Among 9 films that contain silver, which one has an electron affinity of 3.2 eV, within 0.1 eV? I find out with PBE calculations in CP2K 2026.2, one crystal at a time.

For each candidate, the mean nearest-neighbour distance is known from earlier work, and I collect the values in the following table.

```
candidate,crystal structure,film,mean nearest-neighbour distance (Å)
LaAgO2(11-20),R-3m,3.8 Å,2.09
Ag2BrCl(11-20),R-3m,8.1 Å,2.70
LiAgCl2(110),–,"7 Å, Ag at the surface",2.54
SrAgSeF(100),P4/nmm,10.5 Å,2.57
Ag4WO4(001),I4/mmm,9.7 Å,2.12
AlAgSeS(010),Cc,8.2 Å,2.37
AgGaS2(110),I-42d,6.1 Å,2.31
AgInTe2(110),I-42d,6.8 Å,2.79
AgCl(001),rock salt,11.2 Å,2.79
```

I choose the candidates using a trend from earlier results: among films that contain silver, the electron affinity is mostly larger where the mean nearest-neighbour distance is larger.

Starting with LaAgO2(11-20), I find 2.1 eV.

The result is below the target. I therefore choose SrAgSeF(100), with a larger mean nearest-neighbour distance of 2.57 Å, and get 3.2 eV.

That fits 3.2 eV within the tolerance, and the search ends after two runs.